# Finding the right Debye temperature among crystals of space group P4/mmm that contain oxygen

We look for a crystal with a Debye temperature of 666.7 K, within 10.0 K, among 15 crystals of space group P4/mmm that contain oxygen, calculating one candidate after another with PBE in the unnamed plane-wave code.

Previous calculations supply the mean nearest-neighbour distance of all the candidates, gathered in the table below.

```
candidate  mean nearest-neighbour distance (Å)
LiTi2BiO6                                 2.09
BaSrGe2O6                                 2.10
CaSn2PbO6                                 2.21
TiAu2MoO6                                 2.07
Sr2HfNbO6                                 2.21
Ba2ZrSnO6                                 2.26
La2YAl3O9                                 2.04
SrHfAl2O6                                 1.99
KLaSn2O6                                  2.21
BaSnSO2                                   2.39
BaSnSeO2                                  2.45
K2TaVO6                                   2.10
TiAg2MoO6                                 2.06
K2OsMoO6                                  2.11
BaSnTeO2                                  2.55
```

Earlier results for crystals of space group P4/mmm that contain oxygen show that those with a larger mean nearest-neighbour distance mostly have a lower Debye temperature, which helps to guide the choice. The first candidate is KLaSn2O6, with a Debye temperature of 505.3 K. To bring the value up, the next choice has a smaller mean nearest-neighbour distance: SrHfAl2O6, at 1.99 Å, giving 666.9 K. That settles it: this is the crystal that meets the target of 666.7 K.